Among 13 crystals of space group Pm, we look for one whose effective hole mass is 1.21 mₑ, give or take 0.07 mₑ, using mBJ in VASP to calculate one candidate after another. All geometries had first been relaxed with r2SCAN, a different method from the one used here. Earlier calculations supply one number per candidate, the band gap:

```
candidate     band gap (eV)
Mg3Zn5O8               3.10
ScGa3N4                3.44
Al6Sb5P                1.22
ScIn3N4                1.73
CaCdBi4O12             0.90
Cd4TeSeS2              1.54
Al3GaPN3               1.37
ZnCd2HgS4              1.95
ScAl3N4                4.74
Zn5HgSe6               1.90
KNaH2Se2               4.31
Zn2Cd2TeSeS2           1.46
Sc3Al3GaBN8            3.30
```

Among crystals of space group Pm, a larger band gap has mostly gone with a larger effective hole mass in earlier results, and the search uses this to pick candidates.

First up is ScGa3N4, which gives 0.69 mₑ.

The result lies below the target. We move to a crystal with a larger band gap, KNaH2Se2 (4.31 eV), and get 1.21 mₑ.

This crystal meets the target, and the search stops here.